This search looked among 8 crystals that contain silver for one with an effective electron mass of 0.318 mₑ, within 0.020 mₑ. Candidates were calculated one after another using WC in GPAW.

Before the search, the minimum direct gap of each candidate was already known from earlier calculations:

\begin{tabular}{lr}
\hline
candidate & minimum direct gap (eV) \\
\hline
GaAgO2 (P6\_3/mmc) & 1.80 \\
GaAgO2 (R-3m) & 1.81 \\
SrAg2Te2 (P-3m1) & 0.79 \\
SrAg2S2 (P-3m1) & 0.70 \\
ScAgS2 (P3m1) & 1.86 \\
LuAgS2 (R-3m) & 2.14 \\
Ag3P (ReO3 type) & 1.13 \\
SrAg2Se2 (P-3m1) & 0.39 \\
\hline
\end{tabular}

In earlier results for crystals that contain silver, those with a larger minimum direct gap mostly also had a larger effective electron mass, and this trend guided the search.

ScAgS2 was taken as the first candidate. Its effective electron mass was 0.824 mₑ. The result was above the target, and the next candidate was chosen with a smaller minimum direct gap. This was SrAg2S2 (0.70 eV), which gave 0.135 mₑ. The straight line through the two latest results met the target at a minimum direct gap of about 1.01 eV, and Ag3P, at 1.13 eV, was the nearest candidate left. It gave 0.279 mₑ. This was too low, so a crystal with a larger minimum direct gap came next: GaAgO2 (P6_3/mmc), with a minimum direct gap of 1.80 eV. It gave 0.313 mₑ. With this, the crystal matching 0.318 mₑ had been found, after four runs.